Which of 9 crystals that contain cobalt has a density of states near the Fermi level of 1.014 states/eV per atom, within 0.030 states/eV per atom? The density of states near the Fermi level is calculated with PBEsol in SIESTA, one candidate at a time. The structures used here come from an earlier relaxation with LDA.

The mean atomic mass of each candidate is already known and is listed below.

| candidate | mean atomic mass (u) |
|---|---|
| CoNi4PdPt2 (Pmmm) | 98.8 |
| CoNi3Si3Ge (Pm) | 49.0 |
| CoAg (WC type) | 83.4 |
| Al6CoCu (P-6m2) | 35.5 |
| Ti2CoCu (P2_1/m) | 54.6 |
| CoNiRuSi6 (P3m1) | 43.0 |
| Ba2FeCoO6 (Fm-3m) | 48.5 |
| YV2CoH6 (Amm2) | 25.6 |
| Ca2FeCoO6 (Fm-3m) | 29.1 |

Earlier results for crystals that contain cobalt show that those with a higher mean atomic mass mostly have a higher density of states near the Fermi level. This guides the choice of the next candidate.

We start with YV2CoH6 and obtain 0.382 states/eV per atom. Too low, so we move to a higher mean atomic mass. For Ti2CoCu, with 54.6 u, the result is 1.002 states/eV per atom. That meets the tolerance. The search ends here after two runs.